## Exercise: choosing from crystals that contain gallium by minimum direct gap

We searched among 12 crystals that contain gallium for one with a minimum direct gap of 1.17 eV, within 0.07 eV, calculating the minimum direct gap of one candidate at a time with PBEsol in Quantum ESPRESSO. The table below lists the mean nearest-neighbour distance of each candidate, taken from earlier calculations.

```
candidate    structure  mean nearest-neighbour distance (Å)
GaB3P4           P-43m                                2.041
ScAl2Ga3P6        P3m1                                2.376
AlGa2AsP2           Cm                                2.372
GaCuPCl     I2_12_12_1                                2.289
Ga2InP3           Imm2                                2.381
AlGaSbAs          P3m1                                2.517
Sc2Ga3InN6       P-3m1                                2.170
AlGa2InAs4       P-4m2                                2.481
SrGaSnH           P3m1                                2.173
SrTiGa2O6          R32                                1.925
AlGaIn2N4           Pc                                1.974
Al2Ga3BN6           Cm                                1.796
```

Earlier data on crystals that contain gallium showed a larger mean nearest-neighbour distance mostly paired with a smaller minimum direct gap. The next candidate was chosen with this in mind.

Starting with ScAl2Ga3P6, we found a minimum direct gap of 1.56 eV. Being too high, the result led to the choice of AlGa2InAs4, a crystal with a larger mean nearest-neighbour distance of 2.481 Å, which yielded 0.37 eV. A straight line through the last two results put the target at a mean nearest-neighbour distance of about 2.410 Å. Of the remaining candidates, Ga2InP3 came nearest, at 2.381 Å, and gave 1.20 eV. The calculation for Ga2InP3 gave 1.20 eV, which was within the tolerance, so the search ended there.